For TaAs (I4_1md), the pressure is varied until the lattice parameter a comes to 3.399 Å within 0.002 Å. Runs use VASP with PBEsol. Only the settings 0, 4, 8 and 12 GPa are available for runs.

At 0 GPa, the first calculation gives 3.432 Å.

With the value too high, the search moves toward 8 GPa because pressure usually shortens the lattice parameters. That run gives 3.399 Å.

That is close enough to 3.399 Å, and no further runs are made.